### Setting the maximum zone-centre phonon frequency without LO shift of Sb2Te2Se (single layer) by biaxial strain in its plane

We looked for the biaxial strain in its plane that brings the maximum zone-centre phonon frequency without LO shift of Sb2Te2Se (single layer) to 174.75 cm⁻¹ (tolerance 0.50 cm⁻¹), calculating with PBE in VASP 6.6.1. Only 0, +0.5, +1 and +2 % can be used as settings for the runs.

We started at +0.5 %, which gives 175.86 cm⁻¹. The value is above the target. With only one point the direction is unclear, so a second run at 0 % was made, giving 178.18 cm⁻¹. This went in the wrong direction. Turning to the other side, the run at +1 % gives 173.51 cm⁻¹. The search ends without a match. The results for +0.5 % and +1 %, which are neighbours, bracket 174.75 cm⁻¹, yet both fall outside the tolerance. +0.5 % comes closest with 175.86 cm⁻¹. Linear interpolation puts the target at about +0.74 %.

For reference, the table below gives every run in the order it was made.

```
strain (%)  max. phonon at Γ, no LO shift (cm⁻¹)
0.5                                       175.86
0                                         178.18
1                                         173.51
```